### Finding the pressure that gives Co2RuSi6 (Immm) a chosen change in volume per atom

Calculations in the unnamed code with PBEsol are used here. They should find the pressure at which Co2RuSi6 (Immm) reaches a change in volume per atom of -4.7 %, within 0.2 %. For this search, the available settings are 2.5, 5, 7.5 and 10 GPa. Values in between cannot be calculated.

We start at 5 GPa. The result is -2.4 %. Too high, then. With one run, the direction is not yet clear. We try 2.5 GPa next and get -1.3 %. A straight line through the last two runs reaches the target near 10.2 GPa. The closest available setting is 10 GPa. It gives -4.6 %. Close enough. The target of -4.7 % is reached, and the search ends after three runs.